## Zn4CdTeS4 (R3m): control of the volume per atom by variation of the biaxial strain in the (0001) plane

For Zn4CdTeS4 (R3m), the biaxial strain in the (0001) plane is sought at which a volume per atom of 23.8 Å³ is obtained, with a tolerance of 0.1 Å³. All runs were carried out with PBE in VASP. Runs can be carried out at -2, -1, 0, +1 and +2 % and at no other settings.

Starting at −1 %, the calculation yields 22.8 Å³. Because stretching a crystal usually gives it more volume, and the current value is too low, the search was moved to 0 %. There, 23.1 Å³ was obtained. A linear estimate from the last two runs places the target at about +2.3 %. The calculation is therefore performed at +2 %, the closest available setting, and yields 23.8 Å³. This is within the tolerance of the target, 23.8 Å³, and the search was ended after three runs.